# Worked example: finding the strain along [1-100] under uniaxial stress at which InGaZnO4 (R3m) reaches a chosen uniaxial stress

The task: find the strain along [1-100] under uniaxial stress at which InGaZnO4 (R3m) has a uniaxial stress of -2.604 GPa, give or take 0.200 GPa. Each trial is an r2SCAN calculation run in the unnamed plane-wave code. Only the settings -1.5, -0.75, +0.75 and +1.5 % are open to us, so we work with these.

Run one is at +0.75 % and yields 1.247 GPa.

With the result too high, we use a piece of physics: more stretching needs more tensile stress. That puts the next setting at -1.5 %, and the calculation gives -2.473 GPa. This meets the target of -2.604 GPa within the tolerance, which took two runs in all.